Crystals that contain molybdenum with a given transverse speed of sound

For 12 crystals that contain molybdenum, the question is which one has a transverse speed of sound of 2.44 km/s within 0.08 km/s. Runs use PET-OMAD-S with UPET, one crystal at a time.

Earlier calculations provide the volume per atom for all candidates, as shown here.

```json
[
  {"candidate": "TaMoSi", "structure": "Fmmm", "volume per atom (Å³)": 14.99},
  {"candidate": "MoN2", "structure": "P6_3/mmc", "volume per atom (Å³)": 9.30},
  {"candidate": "BaSrMo2O8", "structure": "I-4", "volume per atom (Å³)": 15.41},
  {"candidate": "WMo", "structure": "Cmmm", "volume per atom (Å³)": 15.53},
  {"candidate": "TaW6Mo", "structure": "R-3m", "volume per atom (Å³)": 15.86},
  {"candidate": "WMoO6", "structure": "R-3m", "volume per atom (Å³)": 13.71},
  {"candidate": "HfWMoC3", "structure": "P3m1", "volume per atom (Å³)": 10.83},
  {"candidate": "Hf3MoN4", "structure": "P-6m2", "volume per atom (Å³)": 10.92},
  {"candidate": "GaMo6Sb", "structure": "Pm-3", "volume per atom (Å³)": 15.50},
  {"candidate": "ZrTi2Mo2N5", "structure": "C2/m", "volume per atom (Å³)": 10.10},
  {"candidate": "TiVMo", "structure": "Imma", "volume per atom (Å³)": 15.46},
  {"candidate": "TaWMoP3", "structure": "P-6", "volume per atom (Å³)": 14.57}
]
```

The candidates are crystals that contain molybdenum. Earlier results for crystals that contain molybdenum indicate that a larger volume per atom mostly comes with a lower transverse speed of sound, and this guides which candidate is tried.

A first calculation for TaMoSi yields 3.05 km/s. The result exceeds the target. Next is TaW6Mo, whose volume per atom is larger at 15.86 Å³, and it gives 2.46 km/s. With this result the crystal meets the target of 2.44 km/s, after two runs in all.